We seek the strain along [0001] under uniaxial stress at which Al4SbP3 (R3m) has a uniaxial stress of 1.5 GPa, within 0.3 GPa. The calculations use PBE in VASP 6.6.1. The search is limited to the settings -2, -1, +1 and +2 %.

The first run is at -2 %. It gives -2.6 GPa. The value so far is too low. We know that more stretching needs more tensile stress. The next setting is therefore -1 %. It gives -1.3 GPa. The linear estimate from the last two runs is about +1.2 %. We run the nearest setting, +1 %. The result is 1.3 GPa. This is within the tolerance. The search ends.